The target was a work function of 6.73 eV for RhO2 (rutile), with a tolerance of 0.01 eV, and the setting to find was the thickness of a film with (100) faces. All runs used LDA in GPAW. All structures had been relaxed with PBEsol first, and the calculations here were done on those. Runs were possible at 4.5, 6.7, 8.9 and 11.2 Å and at no other settings.

Starting at 4.5 Å, I got 6.65 eV.

The result from the first run, made at an end setting, was too low. Because no setting existed past that end, the search could only continue in one direction, and 8.9 Å gave 6.74 eV. That was within the tolerance of the target, so the search stopped there.